This section determines the biaxial strain in the (100) plane that brings the volume per atom of LiSbSe2 (I4_1/amd) to 22.26 Å³, to within 0.05 Å³, using PET-OMat-S+D3(BJ) as implemented in UPET 0.3.1. Calculations are available only at the settings -1.5, -0.75, 0, +0.75 and +1.5 %.

The search begins at 0 %, where the result is 21.96 Å³. It is established that stretching a crystal usually gives it more volume. Since the value so far is too low, the search moved to +1.5 %, where the calculation gave 22.51 Å³. A straight line fitted to the previous two runs crosses the target at about +0.82 %. The next calculation uses the closest available setting, +0.75 %, and yields 22.23 Å³. Since this value is within the tolerance of the target value, no further runs are needed.